# A step-by-step search among crystals that contain selenium for a target band gap

The target is a band gap of 1.74 eV, with a tolerance of 0.08 eV. There are 11 crystals that contain selenium to choose from. We calculate them one at a time, with GLLB-SC in GPAW 26.7.0. Keep in mind how the structures were prepared. They were relaxed earlier with PBE.

Before starting, look at the mean atomic mass. The table gives it for all candidates.

| candidate | structure | mean atomic mass (u) |
|---|---|---|
| Ga2HgSe4 | I-4 | 93.7 |
| CaSeO3 | Pnma | 33.4 |
| Zn2Cd3Te2Se2S | Cm | 91.3 |
| ZnCd2TeSeS | Pmm2 | 88.1 |
| MgZn4CdSe2S4 | C222 | 57.0 |
| ZnSe | zinc blende | 72.2 |
| ZnCd2Se2S | Cm | 80.0 |
| SnSe2 | I-42d | 92.2 |
| Zn2CdSeS2 | I-4m2 | 64.4 |
| Zn8SeS7 | P3m1 | 51.7 |
| GeSnSb4Se8 | P1 | 93.6 |

Earlier work on crystals that contain selenium gives us a hint. If the mean atomic mass is higher, the band gap is mostly smaller. We follow this hint when choosing. The first candidate is ZnCd2TeSeS. Its band gap comes out as 1.12 eV. This result is too low. So we pick a crystal with a lower mean atomic mass. We choose ZnCd2Se2S, whose mean atomic mass is 80.0 u. It gives 1.72 eV. That is a match. The crystal meets the target of 1.74 eV, and the search ends after two runs.